For NbW (Cmmm), the thickness of a film with (100) faces is sought at which the mean nearest-neighbour distance equals 2.694 Å to within 0.002 Å. The runs are done with PBEsol in Quantum ESPRESSO. The available settings are limited to 6.4, 8, 9.6 and 11.2 Å.

A first calculation at 11.2 Å yields 2.699 Å.

The starting setting lay at the limit of the range, and its value exceeded the target. All remaining candidates lay on one side of it. 9.6 Å was tried next and gave 2.693 Å. This meets the target of 2.694 Å within the tolerance, and the search stops after two runs.